# Finding a crystal with the wanted density among crystals that contain carbon

This page records a search among 11 crystals that contain carbon for a density of 3.9 g/cm³ (tolerance 0.2 g/cm³). Calculations were done one by one with SCAN in VASP. This table gives the mean atomic mass of each candidate, known before the search.

| candidate | structure | mean atomic mass (u) |
|---|---|---|
| Si2Ge3Sn2C | R3m | 65.4 |
| SiSn2C5 | R3m | 40.7 |
| Si5C3 | Cmm2 | 22.1 |
| Hf2Si3C5 | P3m1 | 50.1 |
| HfTiSiC | Pmn2_1 | 66.6 |
| CaCN2 | R-3m | 20.0 |
| Si5Ge2C3 | P3m1 | 32.2 |
| MgTi4InC2 | P-6m2 | 44.3 |
| HfNbCN | P4/mmm | 74.4 |
| KCdCClO3 | P-6m2 | 35.3 |
| Sc3AlC | Pm-3m | 34.8 |

I chose the next candidate using a trend from earlier results for crystals that contain carbon: where the mean atomic mass is higher, the density is mostly higher as well. I started with Hf2Si3C5, which gives 6.7 g/cm³. To bring the value down I chose Si5Ge2C3, with a lower mean atomic mass (32.2 u). It gives 3.9 g/cm³. That is close enough to 3.9 g/cm³, so the search ends with this crystal.